Choosing the share of Al replaced by Ga that gives AlN (wurtzite) a target volume per atom

Using UPET 0.3.1 and PET-OMat-S, we search for the share of Al replaced by Ga at which AlN (wurtzite) reaches a volume per atom of 11.73 Å³ within 0.06 Å³. Calculations are available only at the following settings: 0, 25, 50, 87.5 and 100 %.

To start, we try 25 %, which gives 10.90 Å³. Because the result is too low and one run gives no direction, we add a run at 50 %, which yields 11.18 Å³. Drawing a straight line through the last two points gives an estimate of about 99 %. We run the nearest setting, 100 %, and get 11.76 Å³. We have reached the target of 11.73 Å³ within the tolerance, so we stop.